The goal is to find, among 15 crystals that contain silver, a crystal whose elastic constant C13 is 157 GPa to within 7 GPa. The elastic constant C13 was computed with PBEsol in VASP, candidate by candidate.

Earlier calculations give the following formation energy for the candidates:

| candidate | structure | formation energy (eV/atom) |
|---|---|---|
| AlCu2Ag | P-3m1 | -0.016 |
| Rb2AgI3 | P-3m1 | -1.143 |
| Li7AgO4 | R-3m | -1.427 |
| Ca3Ag3As2P | P-62m | -0.805 |
| Ag3SBr | R3 | -0.172 |
| Ag2HgI4 | P-42m | -0.420 |
| NiAgIr2 | P4/mmm | 0.413 |
| Ag3Pd | P-6m2 | -0.020 |
| NaAgBr2 | P4/mmm | -1.022 |
| AlCo2Ag | P4/mmm | 0.040 |
| BaAgBi | P6_3/mmc | -0.676 |
| InAgSe2 | P-4m2 | -0.360 |
| KNa2AgO2 | I4mm | -1.022 |
| Cu2AgIr | P4/mmm | 0.174 |
| CuAgCl2 | P-4m2 | -0.404 |

Looking at earlier results for crystals that contain silver, those with a higher formation energy tend to have a higher elastic constant C13. I used that to pick candidates. I started with NiAgIr2, which gives 212 GPa. Since the result is above the target, I picked a crystal with a lower formation energy, Ag3Pd with -0.020 eV/atom, and got 87 GPa. Drawing a straight line through the previous two points, the target should be near a formation energy of 0.222 eV/atom. The nearest remaining candidate is Cu2AgIr, at 0.174 eV/atom, which gives 182 GPa. A straight-line fit to the last two points suggests a formation energy of about 0.123 eV/atom. That makes AlCo2Ag (0.040 eV/atom) the best remaining pick, and it comes out at 154 GPa. This one meets the target of 157 GPa, so the search ends here after four runs.